Finding a target formation energy among crystals of space group C2

Candidates are 11 crystals of space group C2. Want formation energy at −2.2281 eV/atom, within 0.1000 eV/atom. MACE-MPA-0 in MACE 0.3.16, one at a time. Each candidate already has a calculated volume per atom. The values are below.

```
candidate	volume per atom (Å³)
LiSbTe2	28.877
NaYC2O6	12.505
Ge5Sn2Pb3	30.716
NaAl2Ag3B2S8	19.284
Li2PdO2	10.980
Ga2In4Sb3As3	30.648
Ga3In2As5	26.080
CoPd5C2	12.938
Li4SiCO6	10.632
SrCaAg4O4	18.441
ScB3O6	11.938
```

For crystals of space group C2, a larger volume per atom mostly goes with a higher formation energy. That is from earlier results. We use it to pick the next candidate. First calculation, LiSbTe2: −0.4357 eV/atom. Over target, so smaller volume per atom next. Candidate CoPd5C2, volume per atom 12.938 Å³. Result: 0.2423 eV/atom. Result for CoPd5C2 went the wrong way. Volume per atom alone does not decide it. Continuing. Over target, so smaller volume per atom next. Candidate Li4SiCO6, volume per atom 10.632 Å³. Result: −2.1499 eV/atom. That matches the target of −2.2281 eV/atom. This is the crystal we looked for.